Question: at which biaxial strain in the (11-20) plane does the in-plane stress of AuSn (NiAs type) reach 1.2 GPa, within 0.1 GPa? We answer it with calculations using PW91 in VASP. The available settings are -1.6, -0.8, +0.8 and +1.6 %. There are no runs at any other setting.

The first run is at +0.8 % and gives 0.6 GPa. We know that more stretching needs more tensile stress. With the current value too low, that points to +1.6 %, and the run there gives 1.2 GPa. Inside the tolerance. The search finishes after two runs.